The task: among 10 crystals that contain gallium, find one with a minimum direct gap of 0.865 eV, give or take 0.080 eV. Each candidate is calculated separately with PBE, using VASP. We start from the mean nearest-neighbour distance of the candidates, which earlier calculations provide:

| candidate | mean nearest-neighbour distance (Å) |
|---|---|
| Ga2In3As2P3 (Cm) | 2.511 |
| Na2GaCoO4 (P-3m1) | 2.093 |
| AlGaCu2S4 (P-3m1) | 2.222 |
| GaAlN2 (R-3m) | 2.071 |
| AlGa2SbP2 (Imm2) | 2.454 |
| Ga3In4P7 (R3m) | 2.459 |
| Al2GaInP4 (Pm) | 2.399 |
| LaGa2BiO6 (R3) | 2.067 |
| Mg2ScGa3O8 (Cm) | 1.970 |
| YAlGaN3 (Imm2) | 2.101 |

For crystals that contain gallium, earlier results show the mean nearest-neighbour distance and the minimum direct gap mostly moving in opposite directions, so a larger mean nearest-neighbour distance suggests a smaller minimum direct gap. That guides our choice.

1. Our first calculation is for Ga2In3As2P3, and it gives a minimum direct gap of 0.164 eV.
2. Since the result is too low, Al2GaInP4 comes next. Its mean nearest-neighbour distance of 2.399 Å is smaller. The calculation gives 1.322 eV.
3. From the last two results, a straight line points to a mean nearest-neighbour distance of about 2.443 Å. Among those left, AlGa2SbP2 is closest with 2.454 Å. The calculation gives 0.678 eV.

At this point the exercise has a clear outcome. Following the rule, the wanted crystal should have a mean nearest-neighbour distance from 2.399 Å to 2.454 Å, but no untried candidate lies in that interval. Of the crystals we did compute, AlGa2SbP2 came nearest, with 0.678 eV. In all, the search took three runs.